To find which of 15 crystals that contain gallium reaches a minimum direct gap of 1.745 eV within 0.100 eV, the candidates are calculated one by one with WC in FLEUR. The crystal structures had been relaxed beforehand with PBEsol.

For all candidates, the known mean atomic mass is given in the following table.

```
candidate           mean atomic mass (u)
YGaN2 (P-4m2)                         47
Ga3AlAs4 (Pmm2)                       67
MgGaInO4 (Imma)                       39
Al2GaSbAs2 (I-4m2)                    66
YAl2GaN4 (P-42m)                      34
AlGa2BN4 (P-42m)                      29
Ga3In2N5 (R-3m)                       51
LiGaO2 (R-3m)                         27
Ga2InP3 (P3m1)                        58
Al2GaN3 (I4/mmm)                      28
AlGaO3 (R3c)                          29
SrGaGeH (P3m1)                        58
Y2ScAlGaN5 (Cm)                       39
GaIn3P4 (P-43m)                       67
AlGa2As3 (Imm2)                       65
```

Among crystals that contain gallium, a higher mean atomic mass has mostly gone with a smaller minimum direct gap in earlier results, and the choice of candidates follows this.

With AlGaO3 as the first candidate, the result is 3.969 eV. Next comes Ga2InP3, chosen for its higher mean atomic mass of 58 u because the last result was too high, and it yields 0.902 eV. From a straight line through the last two points, a mean atomic mass of about 50 u should meet the target. The nearest candidate left is Ga3In2N5, at 51 u, giving 0.757 eV. Contrary to expectation, the value for Ga3In2N5 moves away from the target. Clearly mean atomic mass is not the only factor, and the search continues. Next comes MgGaInO4, chosen for its lower mean atomic mass of 39 u because the last result was too low, and it yields 2.198 eV. Too high a result points to a higher mean atomic mass, and YGaN2, at 47 u, is calculated next, yielding 1.730 eV. The tolerance is satisfied, which identifies this crystal as the one the search was looking for.